### Matching a target electron affinity within films with (110) faces

We ask which of 12 films with (110) faces has an electron affinity of 1.9 eV, within 0.2 eV, and calculate the electron affinity one candidate at a time with PBEsol in Quantum ESPRESSO. The following table collects the band gap of the candidates, taken from earlier calculations.

| candidate | crystal structure | film | band gap (eV) |
|---|---|---|---|
| AlN(110) | zinc blende | 6.2 Å | 2.50 |
| CsKS(110) | half-Heusler | 8.2 Å | 1.67 |
| LaTaO4(110) | C2/m | 7.7 Å | 4.26 |
| Sn4PbSe5(110) | I4/mmm | 6.0 Å | 0.55 |
| NbCoO4(110) | C2/m | 7.2 Å | 0.29 |
| PtSnS4(110) | Imma | 5.1 Å | 0.33 |
| PbO2(110) | rutile | 7.1 Å | 0.42 |
| MgV2O6(110) | C2/m | 6.5 Å | 2.57 |
| Mg4ZnO5(110) | I4/m | 14.2 Å | 2.52 |
| InN(110) | zinc blende | 5.3 Å | 0.62 |
| Ge(110) | diamond | 6.0 Å, H-capped | 1.11 |
| BaO(110) | rock salt | 11.7 Å | 1.67 |

Earlier work on films with (110) faces shows the electron affinity mostly falling as the band gap rises, so candidates with a larger band gap are expected to have a smaller electron affinity.

For NbCoO4(110), the first candidate, we obtain an electron affinity of 5.5 eV.

The result exceeds the target. We therefore pick MgV2O6(110), whose band gap is larger at 2.57 eV, and obtain 4.9 eV.

Too high. The next candidate, LaTaO4(110), has a larger band gap (4.26 eV) and yields 1.9 eV.

It is the crystal the search is after, so no further candidate is checked.